Search for the pressure that gives Re3B (Cmcm) a target mean nearest-neighbour distance

The question is at which pressure the mean nearest-neighbour distance of Re3B (Cmcm) reaches 2.210 Å, within 0.001 Å. Calculations with r2SCAN in the unnamed code answer it. The set of accessible settings is limited to 0, 3, 6 and 9 GPa.

At 3 GPa, the first run gives 2.219 Å.

The current value is too high. It is known that pressure usually brings the atoms closer together. The next setting is chosen on that basis. The run uses 9 GPa. It gives 2.210 Å. This value is within the tolerance around the target of 2.210 Å. The search is complete after two runs.